Target volume per atom of MoTeS (R3m): search over pressure

Runs with PBE+D3(BJ) in VASP determine at which pressure the volume per atom of MoTeS (R3m) comes to 19.003 Å³, within 0.060 Å³. No settings other than 0, 1, 2 and 4 GPa are available for runs.

At 0 GPa the result is 20.136 Å³. The current value is too high. It is known that pressure lowers the volume per atom. The next setting is therefore 1 GPa, giving 19.788 Å³.

A straight line through the last two runs reaches the target at about 3.3 GPa. The nearest available setting, 4 GPa, gives 18.995 Å³. That is close enough to the target, so the search stops here.

Each run described above appears in the following table, in chronological order.

```
pressure (GPa)  volume per atom (Å³)
0                             20.136
1                             19.788
4                             18.995
```